Adjustment of pressure to reach a target density in Al4In3As4P3 (R3m)

For Al4In3As4P3 (R3m), the pressure is sought at which the density equals 4.430 g/cm³ within a tolerance of 0.010 g/cm³. The density is calculated with PBEsol using VASP 6.6.1. Calculations are available only at 0, 1.5, 3 and 4.5 GPa.

The first run, at 0 GPa, gives 4.182 g/cm³. Pressure raises the density, as is known. As the value so far is too low, the search continues with 1.5 GPa, which produces 4.270 g/cm³. A straight line through the two most recent results suggests the target near 4.2 GPa. The closest available setting is at 4.5 GPa, and there the value is 4.428 g/cm³. This is within the tolerance of the target, and the search ends here.